We are looking for a crystal among 13 crystals that contain sulfur with a band gap of 3.80 eV, give or take 0.10 eV. Each candidate is calculated in turn with mBJ in VASP 6.6.1. These calculations start from structures that had already been relaxed with r2SCAN.

Here are the candidates with their known mean atomic mass:

```
candidate	mean atomic mass (u)
ZnCd2HgS4 (Pm)	77
Cd2Hg6Te6SeS (Pm)	144
Pb2SeS (R-3m)	131
SnPb3S4 (Pmm2)	109
Hg5Se2S3 (Cm)	126
ZnS (P6_3mc)	49
AlAgTeS (I2_12_12_1)	74
Ag4SiGeS6 (P1)	60
GaIn3S4 (I-42m)	68
K2S (antifluorite)	37
InTl3S4 (I422)	107
Cd8Te6SeS (Pmm2)	111
HgS (P6_3mc)	116
```

For crystals that contain sulfur, earlier results suggest that the mean atomic mass and the band gap tend to move in opposite directions: a higher mean atomic mass mostly means a smaller band gap. That guides which candidate to try. The first candidate, AlAgTeS, gives 1.89 eV. To bring the value up, we choose a crystal with a lower mean atomic mass, namely K2S (37 u). The result is 4.98 eV. A straight line through the last two results puts the target at a mean atomic mass of about 51 u. Of the candidates left, ZnS comes nearest (49 u), and it gives 3.80 eV. This is close enough to the target of 3.80 eV, so the search ends with this crystal after three runs.